**A search for Young's modulus among crystals of space group I4mm**

The aim is to find, among 13 crystals of space group I4mm, one with a Young's modulus of 372.4 GPa, give or take 10.0 GPa. Candidates are calculated one by one with PET-OMat-S in UPET 0.3.1. From previous calculations, the volume per atom of every candidate is known. The table lists them.

\begin{tabular}{lr}
\hline
candidate & volume per atom (Å³) \\
\hline
TiAlCu & 14.55 \\
TiCoNiSi6 & 14.25 \\
NbVWSi6 & 13.79 \\
Ti7C3N4 & 9.86 \\
Fe2Co2Au3 & 14.36 \\
ZrTiNbN3 & 11.06 \\
CoCu3Ag & 12.87 \\
LaNiPtSi2 & 17.63 \\
Mn2Fe2Co & 11.26 \\
VSiGe & 13.87 \\
MnAlMo & 13.57 \\
Ta2V2Si4As3P & 15.13 \\
YSc2In2N5 & 12.85 \\
\hline
\end{tabular}

The choice is guided by a trend seen earlier for crystals of space group I4mm: those with a larger volume per atom tend to have a lower Young's modulus.

We start with LaNiPtSi2. Its Young's modulus comes out at 113.0 GPa. Below target. Next is CoCu3Ag, chosen for its smaller volume per atom (12.87 Å³), and it gives 120.7 GPa. That is too low, so a crystal with a smaller volume per atom is next: Ti7C3N4, whose volume per atom is 9.86 Å³. It gives 424.3 GPa. By a straight line through the two latest points, the target corresponds to a volume per atom of about 10.37 Å³. We pick ZrTiNbN3, at 11.06 Å³, and get 291.7 GPa. The results so far, together with the search rule, narrow the wanted volume per atom to between 9.86 Å³ and 11.06 Å³. Unfortunately, no candidate left to try falls there, so the search ends here. The closest value we saw was 424.3 GPa, for Ti7C3N4.